Finding the strain along [1-100] under uniaxial stress that gives CaMg9Co2 (P6/mmm) a chosen mean nearest-neighbour distance

The aim here is a mean nearest-neighbour distance of 2.7550 Å for CaMg9Co2 (P6/mmm), to within 0.0008 Å, by adjusting the strain along [1-100] under uniaxial stress. Each trial is a calculation with PBE in SIESTA. It helps to keep in mind that the calculations cover just -1.6, -0.8, 0, +0.8 and +1.6 %, and nothing beyond these settings.

At 0 %, the starting point, the result is 2.7503 Å.

The value so far is too low. Since stretching a crystal usually moves its atoms apart, the next setting to try is +1.6 %, on the side this points to. It gives 2.7551 Å.

The value now falls within the accepted range around the target, so the search is complete after two runs.

Between the calculated points, the exact value of 2.7550 Å would fall at roughly +1.567 %.